**Tuning the minimum direct gap of Mg3ZnSe4 (R-3m) through the shear strain between [0001] and [1-100]**

The task is to find the shear strain between [0001] and [1-100] at which Mg3ZnSe4 (R-3m) has a minimum direct gap of 1.19 eV, within 0.01 eV. Calculations with PBEsol, run in Quantum ESPRESSO, provide the answer. The available runs cover 0, +2.25, +4.5 and +6.75 % and nothing in between.

The first run, at +2.25 %, gives 1.16 eV. The result lies below the target, and one run cannot tell whether to raise or lower the setting. A second run at +4.5 % probes this and gives 1.08 eV.

That step went the wrong way, so the next run lies on the other side, at 0 %. It gives 1.23 eV. None of the settings works. The target of 1.19 eV lies between the values from 0 % and +2.25 %, adjacent settings that both fall outside the tolerance. Of these, +2.25 % is closer, with 1.16 eV. Interpolating linearly, the target corresponds to about +1.3 %.